## Finding the biaxial strain in the (001) plane at which MoSi2 (I4/mmm) reaches a target density

Exercise: at which biaxial strain in the (001) plane does the density of MoSi2 (I4/mmm) reach 6.107 g/cm³, within 0.020 g/cm³? Calculations with rVV10 in VASP answer this. Runs are possible only at -2.4, -1.2, 0, +1.2 and +2.4 %.

Start at +2.4 %: the result is 5.871 g/cm³. With the value too low and given that stretching a crystal usually lowers its density, the search moves to +1.2 %. Result: 5.990 g/cm³. Drawing a straight line through the last two points puts the target near 0.0 %. We run the nearest setting, 0 %, and get 6.111 g/cm³. The result meets the target 6.107 g/cm³ within the tolerance, so no further run is needed.